## The volume per atom of crystals with the rock-salt structure: a screening

The task: among 11 crystals with the rock-salt structure, find a crystal with a volume per atom of 20.7 Å³, within 0.8 Å³. The unnamed code with revPBE+D3(BJ) calculates one candidate after another.

For every candidate, we already know the mean atomic mass, listed here:

\begin{tabular}{lr}
\hline
candidate & mean atomic mass (u) \\
\hline
NiO & 37 \\
HgS & 116 \\
SnSe & 99 \\
MnSe & 67 \\
ZrS & 62 \\
GaN & 42 \\
PbSe & 143 \\
YSb & 105 \\
HfN & 96 \\
TaN & 97 \\
RbBr & 83 \\
\hline
\end{tabular}

To choose among the candidates, the search uses what earlier results show for crystals with the rock-salt structure, namely that a higher mean atomic mass mostly comes with a larger volume per atom.

Starting with HfN, we find a volume per atom of 11.5 Å³.

This is too low, so the next candidate has a higher mean atomic mass: HgS, with 116 u. It gives 20.4 Å³.

The crystal thus fulfils the condition, and the search ends after two runs.